### Finding the share of S replaced by Se that gives LiGaS2 (I-42d) a chosen band gap

We look for the share of S replaced by Se that brings the band gap of LiGaS2 (I-42d) to 2.906 eV, with a tolerance of 0.050 eV, using r2SCAN calculations in the unnamed plane-wave code. The runs are restricted to 0, 25, 50, 75 and 100 %, and no other settings can be used.

The first run, at 25 %, gives 3.351 eV.
Since the value is too high and one run cannot indicate the direction, we try 50 % next. This gives 3.149 eV.
From a straight line through the two most recent points, the target lies near 80 %. At 75 %, the nearest available setting, the result is 2.889 eV.
The target of 2.906 eV is met within the tolerance, and the search ends here.